At which share of Ti replaced by Mg does Ti (hcp) attain a distance to the site's neighbours of 2.9775 Å, within 0.0020 Å? EAM calculations in LAMMPS address this. Within this study, simulations are restricted to 0, 2.78, 4.17 and 6.25 %.

The first run, at 6.25 %, gives 2.9843 Å.
An initial calculation at the limit of the range gave a value above the target. Only settings in one direction are therefore left, and 4.17 % follows with 2.9810 Å.
Following a straight line through the latest pair of runs points to roughly 2.0 %. The calculation at 2.78 % returns 2.9769 Å.
This lies within the tolerance of the target, so the search ends after three runs.

In order of execution, the calculations discussed above are as follows.

| share replaced (%) | mean distance to neighbours (Å) |
|---|---|
| 6.25 | 2.9843 |
| 4.17 | 2.9810 |
| 2.78 | 2.9769 |